**Finding the pressure at which In3Ni2 (P-3m1) reaches the wanted volume per atom**

My goal was a volume per atom of 16.445 Å³ for In3Ni2 (P-3m1), within 0.060 Å³, by adjusting the pressure. I did the calculations in GPAW at the PBEsol level. Any run I do has to be at one of 0, 3, 6 and 9 GPa, as no other settings are possible.

The first calculation was at 3 GPa. It came out at 16.817 Å³. The value so far was too high. Since pressure lowers the volume per atom, I knew which side to go to, and the next run at 9 GPa gave 16.120 Å³. A straight line through the last two runs reaches the target at about 6.2 GPa. The nearest setting I could use was 6 GPa, and it gave 16.448 Å³. This is close enough to 16.445 Å³, and the search ended with that run.